Search among crystals of four elements for a target heat capacity at 300 K

We search 15 crystals of four elements for a heat capacity at 300 K of 19.72 J/(K·mol of atoms), within 0.20 J/(K·mol of atoms). Each candidate is calculated in turn with PBEsol in VASP 6.6.1. Earlier calculations give the mean nearest-neighbour distance for each candidate. These values are listed below.

| candidate | mean nearest-neighbour distance (Å) |
|---|---|
| Cu2HgSiSe4 (I-42m) | 2.38 |
| ZnGaInSe4 (I-4) | 2.46 |
| MgSiAsP (I2_12_12_1) | 2.36 |
| CaGaSiH (P3m1) | 2.07 |
| RbKMg2F6 (Fm-3m) | 2.18 |
| GaTlAsP (R3m) | 2.44 |
| CdHgSeS (P3m1) | 2.56 |
| LaNi2B2C (I4/mmm) | 1.89 |
| Al4SbAs2P (R3m) | 2.45 |
| CaGaGeH (P3m1) | 2.08 |
| Al2GaInP4 (P-42m) | 2.39 |
| GaInCu2Se4 (I-4) | 2.42 |
| Ga4SbAs2P (P-42m) | 2.44 |
| In4SbAs2P (P-42m) | 2.62 |
| TiAlRhRu (P4mm) | 2.59 |

The choice is guided by earlier results for crystals of four elements. In these, the heat capacity at 300 K is mostly higher where the mean nearest-neighbour distance is larger. The search begins with TiAlRhRu. The calculated heat capacity at 300 K is 22.69 J/(K·mol of atoms). This is too high. A crystal with a smaller mean nearest-neighbour distance is next: RbKMg2F6, with 2.18 Å. It gives 22.29 J/(K·mol of atoms). Too high. Next is LaNi2B2C, whose mean nearest-neighbour distance is smaller at 1.89 Å. The result is 19.61 J/(K·mol of atoms). This is the crystal sought. The search ends after three runs.